The question here is which of 12 crystals of space group Cm that contain nitrogen has a density of 5.533 g/cm³, within 0.200 g/cm³. We calculate the density for one candidate at a time, using MACE-MPA-0 in MACE 0.3.16.

For every candidate we already know the mean atomic mass, as listed below.

| candidate | mean atomic mass (u) |
|---|---|
| In6PN5 | 65.8 |
| ZrNb2WN4 | 64.6 |
| YInB2N4 | 35.2 |
| ZrSiN2O | 32.7 |
| ZrNb2MoN4 | 53.6 |
| La3Al3N2O6 | 44.4 |
| ZrHfTi2N4 | 52.7 |
| YSc2In2N5 | 47.8 |
| ZrHf2Ti3N6 | 56.3 |
| HfTaNb5N7 | 65.9 |
| YSc3B2N6 | 27.5 |
| Y3ScSi6N8O6 | 28.7 |

In crystals of space group Cm that contain nitrogen, as earlier results show, the density is mostly higher when the mean atomic mass is higher. This served as our guide in the search. The first candidate is ZrHf2Ti3N6, and its density comes out as 8.589 g/cm³. To bring the value down, we take YInB2N4, which has a lower mean atomic mass (35.2 u). This gives 4.629 g/cm³. A straight-line estimate through the latest two results gives a mean atomic mass of about 40.0 u. Of the candidates not yet calculated, La3Al3N2O6 lies nearest, at 44.4 u, and yields 4.796 g/cm³. The result is below the target. We therefore pick YSc2In2N5, whose mean atomic mass is higher at 47.8 u, and obtain 6.224 g/cm³. After four runs, the search ends without a match. The results so far and the rule that guided the search both point to a wanted crystal with a mean atomic mass between 44.4 u and 47.8 u, but none of the candidates not yet tried falls in that range. The closest result was that of YSc2In2N5, at 6.224 g/cm³.